The goal is the biaxial strain in the (100) plane at which MnCoP (Pnma) has a volume per atom of 10.767 Å³, to within 0.008 Å³. Runs use PBEsol in the unnamed plane-wave code. Runs are restricted to -1.5, -1, -0.5 and 0 %, and no other settings can be requested.

At 0 %, the calculation gives 10.818 Å³. Stretching a crystal usually gives it more volume. With the value so far too high, the search continues at -1 %, which yields 10.707 Å³. A straight line through the two latest runs hits the target near -0.46 %, so the next run is at -0.5 %. It gives 10.762 Å³. This meets the target of 10.767 Å³ within tolerance, and the search ends after three runs in total.